### Searching crystals that contain zinc for a target minimum direct gap

Among 8 crystals that contain zinc, one with a minimum direct gap of 1.08 eV is sought. The tolerance is 0.10 eV. Candidates are calculated one after the other with AM05 in Quantum ESPRESSO. Before these calculations, the structures had been relaxed with LDA.

The mean atomic mass of every candidate is already known. It is listed below.

| candidate | structure | mean atomic mass (u) |
|---|---|---|
| MgZn4SeS4 | R3m | 49.3 |
| Zn5HgS6 | P3m1 | 60.0 |
| ScZnAlO4 | R3m | 28.8 |
| Zn5HgSe6 | P3m1 | 83.4 |
| TiZnWO6 | Cm | 43.7 |
| ScZnInO4 | R3m | 41.3 |
| MgZnO2 | R-3m | 30.4 |
| Zn5HgTe6 | P3m1 | 107.8 |

Earlier results cover crystals that contain zinc. In them, a smaller minimum direct gap usually accompanies a higher mean atomic mass. That trend guides which candidate comes next.

MgZnO2 is calculated first. Its minimum direct gap is 3.13 eV. This lies above the target. The search moves to a higher mean atomic mass. The candidate is Zn5HgSe6 (83.4 u), and it gives 0.40 eV. The result is below the target. So a crystal with a lower mean atomic mass comes next: Zn5HgS6, at 60.0 u. It yields 1.02 eV. That is the crystal looked for. No further candidates are needed.